# A search among crystals that contain germanium for a crystal with a given density

Among 11 crystals that contain germanium, we seek one whose density equals 4.3 g/cm³ within 0.1 g/cm³, evaluating the candidates one after another with r2SCAN+rVV10 in VASP.

The candidates and their known mean atomic mass are listed below.

| candidate | structure | mean atomic mass (u) |
|---|---|---|
| Si3Ge11Sn2 | Pm | 70 |
| Sc2GeTe4 | I-4m2 | 96 |
| TiGeO3 | R-3 | 34 |
| WGeO4 | Pnna | 53 |
| GeTe | wurtzite | 100 |
| Si7GeC6 | R3m | 24 |
| SiGe2Sn | P-4m2 | 73 |
| Si4Ge2SnC3 | R3m | 41 |
| Ge2OF2 | C2/m | 40 |
| Si6GeC5 | P3m1 | 25 |
| Ti3Pt3Si2Ge | P-62m | 95 |

For crystals that contain germanium, earlier results indicate that the density is mostly higher where the mean atomic mass is higher, and the search made use of this.

1. The first candidate is SiGe2Sn, whose density comes out as 4.9 g/cm³.
2. The value exceeds the target, so the next candidate has a lower mean atomic mass. This is WGeO4, with 53 u, and it gives 6.9 g/cm³.
3. The result for WGeO4 runs against the rule of thumb and away from the target, indicating that the mean atomic mass does not fully determine it. The search proceeds. With the result too high, the search moves to Si7GeC6, whose mean atomic mass of 24 u is lower, and obtains 3.4 g/cm³.
4. From the last two results, a linear estimate suggests a mean atomic mass of about 31 u. Among the remaining crystals, TiGeO3 (34 u) lies nearest and gives 4.1 g/cm³.
5. Following a linear estimate of about 37 u for the mean atomic mass, we choose Ge2OF2, the closest remaining candidate at 40 u, and obtain 4.3 g/cm³.

Since this result lies within the tolerance, the crystal is the one sought, and no further candidates were needed.